Target: formation energy of -1.190 eV/atom, tolerance 0.100 eV/atom. Candidates: 10 crystals of space group I4mm. Method: SevenNet-l3i5. Program: SevenNet 0.13.0. Calculations are made one candidate at a time.

The candidates and their mean nearest-neighbour distance, as obtained in earlier calculations:

| candidate | mean nearest-neighbour distance (Å) |
|---|---|
| BaSrCa2Nb4O12 | 2.170 |
| BaHf2PbO6 | 2.204 |
| KLuIrO4 | 2.080 |
| Sr3HfTiO7 | 2.148 |
| BaCuSnSe4 | 2.760 |
| Zr4Ti4Ag3Au | 2.874 |
| TaNb3Ge4Sb2As2 | 2.720 |
| La3LuCl4O4 | 2.561 |
| Ba4TiSn3S12 | 2.575 |
| ThOsSi3 | 2.519 |

Selection rule, valid for crystals of space group I4mm: a larger mean nearest-neighbour distance mostly indicates a higher formation energy, according to earlier results.

For TaNb3Ge4Sb2As2, the first crystal calculated, the formation energy comes out as -0.346 eV/atom.

The value is too high. La3LuCl4O4, with its smaller mean nearest-neighbour distance of 2.561 Å, is calculated next and yields -3.154 eV/atom.

Since the value falls short of the target, the search moves to a larger mean nearest-neighbour distance. Ba4TiSn3S12, at 2.575 Å, gives -1.170 eV/atom.

The result agrees with the target of -1.190 eV/atom within the tolerance. This crystal is therefore the one sought, found after three runs.